Objective: find the strain along [010] under uniaxial stress at which the transverse strain of Ta3VN4O4 (Cm) reaches -0.822 %, within 0.080 %. Method: SevenNet-l3i5+D3(BJ) calculations in SevenNet 0.13.0. Calculations can be carried out for -3, -1.5, +1.5 and +3 % only, and at no other setting.

A first calculation at -3 % returns 0.852 %. A crystal that is stretched in one direction usually shrinks across it. With the value too high, this points to +1.5 % as the next setting. Result: -0.399 %. Drawing a straight line through the last two points puts the target near +3.0 %. The run at +3 %, the closest available setting, gives -0.773 %. The target of -0.822 % is met within tolerance, and the search stops here.